## Longitudinal speed of sound among crystals that contain tungsten

Which of 11 crystals that contain tungsten has a longitudinal speed of sound of 4.43 km/s, within 0.09 km/s? The longitudinal speed of sound is calculated with PET-OMAD-S in UPET 0.3.1, one candidate at a time. Values of the volume per atom for all candidates were available from earlier calculations and are collected below.

| candidate | volume per atom (Å³) |
|---|---|
| RuWGe2 (Heusler) | 14.313 |
| TiRu6W (P4/mmm) | 13.841 |
| VWSi4 (C2/m) | 12.957 |
| HfW2 (cubic Laves) | 17.911 |
| W2Mo5 (C2/m) | 15.445 |
| TaWMo2 (Cmm2) | 15.937 |
| Zr3WN4 (P-6m2) | 11.221 |
| TiTa2WSi4 (Pmm2) | 15.027 |
| HfTaWC3 (Imm2) | 11.046 |
| Sr2WMoO8 (I-4) | 14.391 |
| WSiAs (P4/nmm) | 15.131 |

Since earlier results for crystals that contain tungsten mostly pair a larger volume per atom with a lower longitudinal speed of sound, the candidates are chosen accordingly. For the first candidate, VWSi4, the longitudinal speed of sound comes out as 7.34 km/s. Above the target, the search moves to a larger volume per atom and takes TaWMo2 (15.937 Å³). This gives 5.01 km/s. This lies above the target. With its larger volume per atom of 17.911 Å³, HfW2 is calculated next and gives 4.37 km/s. This crystal meets the target of 4.43 km/s within the tolerance, and the search stops.